Dependence of the volume per atom of ZrHf2Si4SnO16 (Immm) on biaxial strain in the (001) plane

At which biaxial strain in the (001) plane does the volume per atom of ZrHf2Si4SnO16 (Immm) come to 10.248 Å³, within 0.020 Å³? The question is addressed by calculations with PBE, carried out in the unnamed plane-wave code. Calculations are available only at -3.6, -2.4, -1.2 and 0 %, so the question can be answered only for these settings.

For the first run, at -2.4 %, the value obtained is 10.083 Å³. As the result is too low and stretching a crystal usually gives it more volume, the search moves to 0 %. That run gives 10.399 Å³. A straight line through the last two runs reaches the target at about -1.1 %. The nearest available setting is -1.2 %, which gives 10.238 Å³. The result is close enough to the target value of 10.248 Å³, so the search ends after three runs.